Which of 13 crystals of space group P-3m1 has a Debye temperature of 406 K, within 4 K? To answer this, EAM calculations are run in LAMMPS 22 Jul 2025 on one candidate after another. The volume per atom of each candidate, known from earlier calculations, is listed in the table below.

| candidate | volume per atom (Å³) |
|---|---|
| AlCu2Pt | 13.21 |
| Fe3Co2Pd | 11.95 |
| CoNi2 | 10.98 |
| Ta4W5 | 16.69 |
| Fe8Ni3Pt | 11.67 |
| Co2Ni9Pt | 11.07 |
| CoAg | 14.27 |
| FeCoNi2 | 11.10 |
| Fe3Co2Ni | 11.42 |
| Fe3Co2Pt | 11.47 |
| NiPd | 13.15 |
| FeCo3 | 11.21 |
| Fe8CoNi3 | 11.43 |

Among crystals of space group P-3m1, earlier results show that those with a larger volume per atom mostly have a lower Debye temperature. This trend guided the choice of candidates.

The search begins with CoAg, for which the calculation gives 304 K.

With the result too low, Fe8Ni3Pt is chosen next for its smaller volume per atom of 11.67 Å³. It gives 298 K.

Against the rule of thumb, Fe8Ni3Pt lies further from the target than the previous candidate. Evidently the volume per atom is not all that counts, and further candidates are considered. Since the result lies below the target, the next candidate should have a smaller volume per atom. This is CoNi2, with 10.98 Å³, and its calculation gives 443 K.

A linear estimate from the two most recent results places the target near a volume per atom of 11.16 Å³. Among the crystals left, FeCo3, with 11.21 Å³, is closest and yields 367 K.

This is too low, so a crystal with a smaller volume per atom is tried next: Co2Ni9Pt, whose volume per atom is 11.07 Å³. It gives 406 K.

The result agrees with the target of 406 K within the tolerance, and the search among the crystals ends here.